For Rb4SiO4 (P-1), the strain along [100] under uniaxial stress is changed until the minimum direct gap is 3.392 eV, within 0.007 eV. All runs are done with r2SCAN in VASP. Only the values -3, -2, -1 and 0 % can be sampled in the calculations.

The search begins at 0 %, which gives 3.296 eV.

Run one used the outermost setting, and the value came out too low. The remaining settings are all on one side. The search moved to -2 %. This run gave 3.388 eV. This is within the tolerance of the target. The search ends here.